**Biaxial strain in the (001) plane as a control on the volume per atom of CoNiSiGe (Pm)**

We want the volume per atom of CoNiSiGe (Pm) at 12.302 Å³, within 0.010 Å³. Calculations with PBEsol in VASP 6.6.1 tell us which biaxial strain in the (001) plane achieves this. The answer has to come from a fixed set of settings, because runs are possible only at -1, -0.5, 0, +0.5 and +1 %.

A first calculation at 0 % gives 12.247 Å³. So far the result is too low. We know that stretching a crystal usually gives it more volume. This points us to +1 %, and the run there gives 12.370 Å³.

We fit a straight line to the last two runs and read off about +0.45 %. The run at +0.5 %, nearest to that, gives 12.308 Å³. The result matches 12.302 Å³ within the tolerance, which ends the search.